For Si3SnC4 (P3m1), a band gap of 1.337 eV is wanted, within 0.010 eV. The biaxial strain in the (0001) plane that gives it is found from RPBE+D3(BJ) calculations in PySCF. The crystal structures were relaxed beforehand with PBE. This is a different method. Runs are possible only at 0, +0.75, +1.5 and +2.25 %.

The search is started at 0 %. The result is 1.226 eV.

Too low a value was returned by the first run. That run had been made at an extreme setting. For this reason the remaining candidates all lie on one side, and +1.5 % is taken next. The result is 1.433 eV.

By a linear estimate, about +0.80 % is needed. This is rounded to +0.75 %. There, 1.334 eV is obtained.

This is within the tolerance, and the search ends.

All runs described above are listed below in the order in which they were made.

```
strain (%)  band gap (eV)
0                   1.226
1.5                 1.433
0.75                1.334
```